# On the biaxial strain in the (0001) plane required for a specified density in Zr6CN3 (R3)

At which biaxial strain in the (0001) plane does the density of Zr6CN3 (R3) come to 7.25 g/cm³, within a tolerance of 0.02 g/cm³? Calculations with PET-MAD-S 1.6, carried out in UPET 0.3.1, are used to answer this. Runs were possible at -4.5, -3, -1.5 and 0 % only, and the discussion below is confined to these settings.

As a starting point, the calculation at 0 % gives 6.79 g/cm³. At -3 %, the calculation gives 7.08 g/cm³. This setting was selected because the preceding value was too low and because stretching a crystal usually lowers its density. A straight line through the last two results reaches the target at about -4.8 %. The nearest available setting is -4.5 %, which gives 7.24 g/cm³. This is sufficiently close to the target value of 7.25 g/cm³, and the search ends here.